# Finding a crystal with a set mean nearest-neighbour distance among crystals that contain aluminium

The question for this entry: which of 8 crystals that contain aluminium has a mean nearest-neighbour distance of 2.024 Å, within 0.020 Å? We calculate the mean nearest-neighbour distance with PBEsol in VASP, one candidate at a time. The candidates and their known mean atomic mass are listed in the table below.

```
candidate   structure  mean atomic mass (u)
Sc3AlN4        P2_1/m                 27.23
Al4Ga2Sb5N       P3m1                 72.52
Al3Cu3Ru4          Cm                 67.59
Al4NiAu          Cccm                 60.60
Al2InAs2P       I-4m2                 58.27
LiAlO2         P4/mmm                 16.48
AlNi             Cmcm                 42.84
Y2AlGa2N5          Cm                 41.43
```

Earlier results for crystals that contain aluminium show that those with a higher mean atomic mass mostly have a larger mean nearest-neighbour distance. We use this to guide the choice among the candidates.

1. Our first calculation is for Al4Ga2Sb5N: 2.475 Å.
2. Too high. The next candidate is Y2AlGa2N5, with a lower mean atomic mass of 41.43 u, and it gives 2.010 Å.

That is close enough to 2.024 Å, and this crystal is the one we were after.